## Target minimum direct gap for ZnH2SO5 (P-1): search over biaxial strain in the (100) plane

The aim is to find the biaxial strain in the (100) plane at which the minimum direct gap of ZnH2SO5 (P-1) reaches 4.59 eV, within 0.01 eV. This is determined by calculations with PBEsol in VASP. Runs can be performed at -3.6, -2.4, -1.2 and 0 %, and at no other setting.

The first run, at -3.6 %, gives 4.66 eV. The first run used the extreme setting at one end of the available range, and its value was already too high. Only settings on one side of it could therefore bring the value down, and the next run used -1.2 %, which gave 4.52 eV. From a straight line through the two latest runs, the target lies at about -2.4 %. The nearest setting available is -2.4 %. It gives 4.59 eV. This meets the target: at -2.4 %, the value is 4.59 eV, found after three runs.